Screening crystals that contain indium by band gap

The question is which of 9 crystals that contain indium has a band gap of 2.33 eV, within 0.09 eV. The band gap is calculated with LDA in SIESTA, one candidate at a time. All structures were first relaxed with r2SCAN, and the properties were then calculated on those geometries. The candidates are listed below together with their known mean atomic mass.

```
candidate,structure,mean atomic mass (u)
Al2InBAs4,Cm,60
Sc3InO6,Cm,35
GaInAs2,P4/mmm,84
YSc2InN4,C2/m,44
In2CoAg3O6,C2/m,59
ScAlInN3,P3m1,38
Al2InBN4,Cm,29
Al2InBP4,Cm,38
Ga2In5Sb7,R3m,112
```

Within crystals that contain indium, previous results suggest that a higher mean atomic mass usually comes with a smaller band gap, so the mean atomic mass serves as a guide.

1. The search opens with GaInAs2, for which the result is 0.00 eV.
2. Since the result lies below the target, the next candidate should have a lower mean atomic mass. The crystal Al2InBN4, with 29 u, gives 2.28 eV.

The value is close enough to the target of 2.33 eV, so the search ends with this crystal.